# Biaxial strain in the (001) plane as a means of setting the mean nearest-neighbour distance of ReO3 (ReO3 type)

Calculations with PBE in SIESTA 5.4.2 are used to locate the biaxial strain in the (001) plane at which the mean nearest-neighbour distance of ReO3 (ReO3 type) reaches 1.902 Å to within 0.003 Å. Runs are limited to -2.4, -1.2, 0, +1.2 and +2.4 %, and no intermediate settings are available.

A first calculation is made at 0 % and gives 1.891 Å.

So far the value is too low. It is known that stretching a crystal usually moves its atoms apart. The search therefore moves to +1.2 %, which gives 1.901 Å.

This agrees with the target of 1.902 Å within the tolerance, and the search ends after two runs.